## Which of the crystals that contain gallium has the elastic constant C44 we want

Here we have 13 crystals that contain gallium, and we want the one whose elastic constant C44 is 36.25 GPa, give or take 3.00 GPa. The elastic constant C44 of each candidate gets calculated with SevenNet-0 in SevenNet, one after the other.

Here is the volume per atom for every candidate, taken from earlier calculations:

| candidate | volume per atom (Å³) |
|---|---|
| Al2GaBN4 (P3m1) | 9.79 |
| GaAlN2 (P3m1) | 11.16 |
| GaB4AsP4 (R3m) | 13.64 |
| AlGaSbP (P3m1) | 24.60 |
| Al2GaInO6 (R32) | 10.20 |
| Sc2GaInN4 (P4/mmm) | 11.57 |
| LuGa2Ni2C (I4/mmm) | 14.56 |
| GaCuS2 (P3m1) | 19.39 |
| GaBiO3 (P6_3/mmc) | 13.85 |
| Sc2GaInO6 (P-3m1) | 12.62 |
| AlGa2N3 (P3m1) | 11.36 |
| Al2Ga4SbN5 (P3m1) | 13.84 |
| Ga2In3As3N2 (R3m) | 21.75 |

We can lean on earlier results here. For crystals that contain gallium, a larger volume per atom mostly comes with a lower elastic constant C44.

Our first calculation is for Ga2In3As3N2, which comes to 11.70 GPa. The result lies below the target. The next candidate therefore has a smaller volume per atom, namely GaCuS2 at 19.39 Å³, and gives 21.66 GPa. If the change between the last two results were linear, the target would sit at a volume per atom of about 15.93 Å³. Among those left, LuGa2Ni2C is closest at 14.56 Å³. It gives 37.67 GPa. Finally, LuGa2Ni2C comes out at 37.67 GPa, close enough to 36.25 GPa, and we stop after three runs.